Target: a basal-plane phonon-limited resistivity at 300 K of 4.0 μΩ cm, within 0.8 μΩ cm. The candidates are 13 crystals of two elements. Their basal-plane phonon-limited resistivity at 300 K is calculated one by one with r2SCAN in the unnamed code. Each candidate already has a calculated Fermi velocity. The values are as follows.

```json
[
  {"candidate": "Ag3Sn", "structure": "I4/mmm", "mean Fermi velocity (×10⁵ m/s)": 9.584},
  {"candidate": "AlAg", "structure": "NiAs type", "mean Fermi velocity (×10⁵ m/s)": 8.578},
  {"candidate": "V2In", "structure": "I4/mmm", "mean Fermi velocity (×10⁵ m/s)": 3.804},
  {"candidate": "W2Mo", "structure": "P-3m1", "mean Fermi velocity (×10⁵ m/s)": 8.357},
  {"candidate": "Pt3W", "structure": "I4/mmm", "mean Fermi velocity (×10⁵ m/s)": 4.506},
  {"candidate": "NbS", "structure": "WC type", "mean Fermi velocity (×10⁵ m/s)": 5.712},
  {"candidate": "NbAl", "structure": "I4_1/amd", "mean Fermi velocity (×10⁵ m/s)": 4.720},
  {"candidate": "WMo2", "structure": "I4/mmm", "mean Fermi velocity (×10⁵ m/s)": 7.518},
  {"candidate": "ZnPd", "structure": "P4/mmm", "mean Fermi velocity (×10⁵ m/s)": 11.175},
  {"candidate": "CuAg2", "structure": "I4/mmm", "mean Fermi velocity (×10⁵ m/s)": 10.944},
  {"candidate": "PdPt2", "structure": "I4/mmm", "mean Fermi velocity (×10⁵ m/s)": 3.436},
  {"candidate": "Cu3Au", "structure": "I4/mmm", "mean Fermi velocity (×10⁵ m/s)": 10.810},
  {"candidate": "AgAu3", "structure": "P-3m1", "mean Fermi velocity (×10⁵ m/s)": 13.426}
]
```

Among crystals of two elements, a higher Fermi velocity mostly goes with a lower basal-plane phonon-limited resistivity at 300 K. Earlier results show this. The choice of candidate follows from it.

First candidate: Pt3W. The calculation gives 15.2 μΩ cm.

The result is too high. Next comes AlAg, with a higher Fermi velocity of 8.578 ×10⁵ m/s. Its value is 9.4 μΩ cm.

The last two results suggest, on a straight line, a Fermi velocity of about 12.369 ×10⁵ m/s. The nearest candidate still open is AgAu3 (13.426 ×10⁵ m/s). Its result is 2.8 μΩ cm.

The result is too low. Next comes ZnPd, with a lower Fermi velocity of 11.175 ×10⁵ m/s. Its value is 5.0 μΩ cm.

The search ends without a match. The results so far and the search rule put the wanted Fermi velocity between 11.175 ×10⁵ m/s and 13.426 ×10⁵ m/s. No untried candidate falls in that range. The closest result came from ZnPd, at 5.0 μΩ cm. The search took four runs.